## Matching a target minimum direct gap across crystals that contain fluorine

We search 12 crystals that contain fluorine for a minimum direct gap of 6.55 eV within 0.30 eV, calculating each candidate separately with r2SCAN+D4 in VASP 6.6.1.

From earlier calculations, the volume per atom of every candidate is known:

| candidate | structure | volume per atom (Å³) |
|---|---|---|
| LiHF2 | R-3m | 8.2 |
| MgF2 | CdI2 type | 11.6 |
| NaF | rock salt | 11.9 |
| CsKH2F4 | I422 | 16.0 |
| KCaF3 | cubic perovskite | 17.3 |
| LiF | rock salt | 7.8 |
| HgF | I4/mmm | 18.1 |
| CsCdCO3F | P-6m2 | 15.7 |
| BaClF | P4/nmm | 23.1 |
| NaCdCO3F | P-6m2 | 13.0 |
| AgHF2 | R-3m | 13.7 |
| LuF3 | P-3m1 | 13.2 |

For crystals that contain fluorine, earlier results link a larger volume per atom to a smaller minimum direct gap in most cases, and the choice of the next candidate follows this trend.

First, we calculate LiF and obtain 10.69 eV. To bring the value down, the next candidate is CsCdCO3F, with a larger volume per atom of 15.7 Å³. It gives 2.12 eV. A linear estimate through the last two results gives a volume per atom of about 11.6 Å³ for the target. MgF2, at 11.6 Å³, comes closest among those left and yields 7.88 eV. A linear estimate from the last two results places the target near a volume per atom of 12.5 Å³. The closest remaining candidate is NaCdCO3F, at 13.0 Å³, which yields 2.94 eV. The last two results, joined by a straight line, point to a volume per atom of about 12.0 Å³. Of the candidates left, NaF lies closest with 11.9 Å³. It gives 7.44 eV. The search ends without a match. The results so far and the rule that guides the search indicate that the wanted crystal should have a volume per atom between 11.9 Å³ and 13.0 Å³, but no untried candidate falls in that range. The closest result is that of NaF, at 7.44 eV.